Finding a crystal with a set Young's modulus among crystals of space group P-43m

Out of 10 crystals of space group P-43m, we wanted the one whose Young's modulus is 101.39 GPa, give or take 3.00 GPa. Each candidate was calculated in turn with WC, using SIESTA 5.4.2. Earlier calculations give the mean nearest-neighbour distance for every candidate, listed here:

```
candidate  mean nearest-neighbour distance (Å)
Hg3PbTe4                                2.8489
Si5Sn3                                  2.4793
GaIn3Sb4                                2.7475
Si7C                                    2.1322
Si3As4                                  2.4211
ZnCd3Te4                                2.7222
Ga3InSb4                                2.6968
CdHg3Se4                                2.6595
CuAg3I4                                 2.6620
Cu3AgI4                                 2.6104
```

Earlier results for crystals of space group P-43m show that those with a larger mean nearest-neighbour distance mostly have a lower Young's modulus. That gives a sensible way to choose which candidate to try.

Starting with Si7C, the calculated Young's modulus is 173.05 GPa. That is too high, so the next candidate should have a larger mean nearest-neighbour distance: Si5Sn3, with a mean nearest-neighbour distance of 2.4793 Å. It gives 102.82 GPa. This crystal is the answer, since its result is within the tolerance of the target.